**Finding the biaxial strain in the (0001) plane that gives a target mean nearest-neighbour distance for Cd7SeS6 (R3m)**

The aim is the biaxial strain in the (0001) plane at which Cd7SeS6 (R3m) has a mean nearest-neighbour distance of 2.5226 Å (tolerance 0.0005 Å). Runs were done with PET-OMAD-S in UPET. There are no runs outside -1.5, -1, -0.5 and 0 %, so intermediate settings cannot be checked.

Starting at 0 % gives 2.5293 Å. The value so far is too high. Since stretching a crystal usually moves its atoms apart, the next setting to try is −1 %, which gives 2.5227 Å. That is close enough to 2.5226 Å to be within the tolerance, so no further runs are needed.